# On the share of Ti replaced by Zr required for a given density of states near the Fermi level of TiO (P-62m)

The question considered here is which share of Ti replaced by Zr gives TiO (P-62m) a density of states near the Fermi level of 0.133 states/eV per atom, to within 0.005 states/eV per atom. It is answered with WC calculations carried out in Quantum ESPRESSO 7.5. The crystal structures had been relaxed beforehand with PBE. The set of settings at which calculations were possible is limited to 0, 16.7, 50, 83.3 and 100 %.

The starting point is 16.7 %, for which the calculation returns 0.200 states/eV per atom. The result exceeds the target, but one run alone does not show which way to move. A second run at 0 % gives 0.203 states/eV per atom. This step proved to be in the wrong direction, and the next calculation is made on the other side, at 50 %. The value obtained is 0.176 states/eV per atom. The direction was correct but the step too small. A further run at 100 % yields 0.101 states/eV per atom. A linear estimate from the last two runs places the target near 79 %. The closest setting that can be used is 83.3 %, and there the value is 0.131 states/eV per atom. The result is therefore within the tolerance, and the search concludes.

The runs described above are collected in the following table, in the order in which they were carried out.

| share replaced (%) | DOS within 0.4 eV of the Fermi level (states/eV per atom) |
|---|---|
| 16.7 | 0.200 |
| 0 | 0.203 |
| 50 | 0.176 |
| 100 | 0.101 |
| 83.3 | 0.131 |